A band gap of 0.36 eV is wanted, within 0.05 eV. The candidates are 12 films with (11-20) faces that contain arsenic. Each is calculated in turn, with r2SCAN in VASP.

Earlier calculations give the following values of mean nearest-neighbour distance for the candidates.

```
candidate          crystal structure    film  mean nearest-neighbour distance (Å)
Al3BiSbAs(11-20)                P3m1   4.3 Å                                2.532
ZnAlAsSe(11-20)                  R3m   8.0 Å                                2.404
Ga3In2As4P(11-20)                R3m   4.1 Å                                2.411
Al3GaBiAs3(11-20)                R3m   4.1 Å                                2.433
BaAgAs(11-20)               P6_3/mmc  11.4 Å                                2.829
In3AsP2(11-20)                  P3m1   8.4 Å                                2.546
Al5As3P2(11-20)                  R3m   4.0 Å                                2.336
Ga2AsP(11-20)                    R3m   3.9 Å                                2.318
CaBe2As2(11-20)                P-3m1   3.9 Å                                2.345
AlCdAsSe(11-20)                  R3m   6.2 Å                                2.450
MgBe2As2(11-20)                P-3m1  15.1 Å                                2.350
AlGaSbAs(11-20)                 P3m1   8.4 Å                                2.480
```

For films with (11-20) faces that contain arsenic, earlier results indicate that a larger mean nearest-neighbour distance mostly goes with a smaller band gap. The candidates are chosen with this in mind.

The first candidate is CaBe2As2(11-20). Its band gap comes out as 2.33 eV.

This is too high. So a crystal with a larger mean nearest-neighbour distance is taken next: In3AsP2(11-20), with 2.546 Å. It gives 1.46 eV.

The target is placed at a mean nearest-neighbour distance of about 2.800 Å by a straight line. The nearest candidate left is BaAgAs(11-20), with 2.829 Å. It gives 0.33 eV.

This crystal is accordingly the one looked for, and no further crystals are examined.